With PBEsol in Quantum ESPRESSO 7.5, 11 crystals of three elements are calculated one at a time until a minimum direct gap within 0.1 eV of 3.2 eV is found.

The formation energy of each candidate is known from earlier calculations and is listed below.

| candidate | structure | formation energy (eV/atom) |
|---|---|---|
| Ca2HfO4 | I4/mmm | -3.2234 |
| Ga4InP5 | R3m | -0.3444 |
| TaAlO4 | P-42_1m | -2.8859 |
| ScInO3 | R3 | -2.5637 |
| Ga5As4P | Imm2 | -0.3278 |
| Al2InP3 | P3m1 | -0.4334 |
| SrCa2As2 | P-3m1 | -1.1768 |
| HfSi3C4 | R3m | -0.1040 |
| SrCaF4 | P4/nmm | -3.9948 |
| Ga3AsP2 | P-4m2 | -0.3689 |
| BaLiBi | P-6m2 | -0.8175 |

Among crystals of three elements, earlier calculations indicate that a higher formation energy usually goes with a smaller minimum direct gap, and the search is guided accordingly.

1. The first candidate is HfSi3C4, and its minimum direct gap comes out at 1.4 eV.
2. Below target. Next: SrCa2As2, lower formation energy (-1.1768 eV/atom). Result: 1.7 eV.
3. The result falls short of the target. The next candidate therefore has a lower formation energy: ScInO3 (-2.5637 eV/atom), which gives 3.2 eV.

This is the crystal that was sought, and the search ends.